Which biaxial strain in the (010) plane gives ZrHf3N4 (C2/m) a volume per atom of 11.662 Å³? The tolerance is 0.020 Å³. Runs with MACE-MPA-0 in MACE settle this. Runs are available only at the following settings: -3, -2, -1 and 0 %.

The first run, at 0 %, gives 11.798 Å³. It is known that stretching a crystal usually gives it more volume. The value reached so far is too high. The next run therefore uses −1 %. Its result is 11.666 Å³. The result at −1 % is 11.666 Å³. This satisfies the target of 11.662 Å³. The search took two runs.